### The volume per atom of CoSi (P2_13) as a function of biaxial strain in the (001) plane, and where it hits the target

At which biaxial strain in the (001) plane does the volume per atom of CoSi (P2_13) reach 10.73 Å³, within 0.01 Å³? We answer this with PBE calculations in VASP 6.6.1. We can only run the calculations at -1, -0.5, 0, +0.5 and +1 %.

First setting: +0.5 %. Result: 10.93 Å³.

The current value is too high. From physics, stretching a crystal usually gives it more volume. That points us to 0 %, and the run gives 10.86 Å³.

A linear estimate based on the last two runs gives -0.93 %. Next is -1 %, the closest available setting, with a result of 10.73 Å³.

That result is close enough to the target of 10.73 Å³, and we stop after three runs.